The question was at which thickness of a film with (001) faces the density of states near the Fermi level of RhRu (C2/m) reached 1.570 states/eV per atom, within 0.030 states/eV per atom. It was answered with PBE calculations in CP2K. Runs were available for 4.6, 9.2, 13.8 and 18.5 Å, and only for these.

The first run, at 4.6 Å, gave 1.804 states/eV per atom.

With the first run at the end of the range and its value too high, only one direction was left to search. The run at 13.8 Å followed and returned 1.309 states/eV per atom.

The target was enclosed by the runs at 4.6 Å and 13.8 Å. The next run, at 9.2 Å, lay between them and gave 1.554 states/eV per atom.

With this the target of 1.570 states/eV per atom was met within the tolerance, and the search stopped.